Looking for the pressure that gives SiC (zinc blende) a volume per atom of 10.239 Å³ (within 0.020 Å³). Using LAK in VASP. Settings are limited to 0, 2.5, 5, 7.5 and 10 GPa. Other values cannot be run.

At 7.5 GPa the value is 10.075 Å³.
The result is too low. From physics, pressure lowers the volume per atom. So the search goes to 5 GPa. It gives 10.178 Å³.
A line through the last two points hits the target near 3.5 GPa. Closest option is 2.5 GPa. Got 10.287 Å³.
2.5 GPa and 5 GPa are neighbours, and the target of 10.239 Å³ falls between their results. Neither is close enough. The search ends without a match. Best is 2.5 GPa, at 10.287 Å³. Linear interpolation gives about 3.6 GPa for the target.